This search looks for the biaxial strain in the (11-20) plane at which the mean nearest-neighbour distance of GaN (wurtzite) equals 1.9438 Å, with a tolerance of 0.0010 Å. The calculations are done with Stillinger-Weber in LAMMPS. Results can be obtained at -1.6, -0.8, 0, +0.8 and +1.6 %, but not at intermediate settings.

The first run, at +1.6 %, gives 1.9609 Å.

It is established that stretching a crystal usually moves its atoms apart. With the value so far too high, the search continues at +0.8 %. The result is 1.9573 Å.

The last two runs, joined by a straight line, meet the target near -2.20 %. Of the available settings, -1.6 % is closest. It gives 1.9338 Å.

A straight line through the last two runs reaches the target at about -0.58 %. The nearest available setting is -0.8 %, which gives 1.9437 Å.

The target is reached at -0.8 %, which gives 1.9437 Å.